To find the isotropic strain at which PbSe (rock salt) has a shortest interatomic distance of 3.028 Å within 0.008 Å, runs at several settings are calculated with r2SCAN in the unnamed plane-wave code. Calculations are available only at -4.54, -1.99, -1.37, 0, +0.29, +0.69, +0.73, +0.93, +2 and +4.95 %.

The first run, at +0.93 %, gives 3.118 Å. So far the value is too high. It is known that stretching the lattice lengthens the bonds, and this points to +0.69 % as the next setting. The calculation there gives 3.110 Å. The last two runs, joined by a straight line, point to about -1.770 %. The nearest setting on offer is -1.99 %. It gives 3.027 Å. That is close enough to the target of 3.028 Å, and the search stops here.